Here the pressure serves as the setting to be tuned. The goal is a density of 5.18 g/cm³ for KLaTiO4 (P4/nmm), within 0.01 g/cm³, as calculated with LDA in CP2K 2026.2. Each calculation must use one of the settings 0, 2.5, 5 and 7.5 GPa. Settings outside this list are not available.

The search begins at 0 GPa, which gives 5.08 g/cm³. The last result was too low. The correction follows from the fact that pressure raises the density. The next run was made at 2.5 GPa. This gave 5.18 g/cm³. This result lies within the tolerance, so the search ends here.